The target is a mean nearest-neighbour distance of 2.528 Å, within 0.040 Å, and the candidates are 13 crystals of space group I4/mmm. Calculations with LDA in GPAW are run for one candidate after another.

The candidates are listed below together with their mean atomic mass, which does not need to be calculated.

```
candidate    mean atomic mass (u)
YNi2Si2                      52.5
Ca2ZnN2                      34.7
Al3Mo2                       54.6
ScNi2Si2                     43.7
VMo2                         80.9
MoGe2                        80.4
ZrPb2O4                      81.4
LaNi2Si2                     62.5
Ba2Hg                       158.4
YCu2Ge2                      72.3
Sr2ZnN2                      53.7
AlCu3                        54.4
SnPb3Te2Se2                 144.2
```

The choice of candidates is guided by earlier results for crystals of space group I4/mmm: there, a higher mean atomic mass mostly comes with a larger mean nearest-neighbour distance. The search begins with VMo2, which gives 2.630 Å. Since the value is too high, a candidate with a lower mean atomic mass is chosen next. This is YCu2Ge2, whose mean atomic mass is 72.3 u, and its result is 2.513 Å. That meets the target of 2.528 Å within the tolerance, and the search stops after two runs.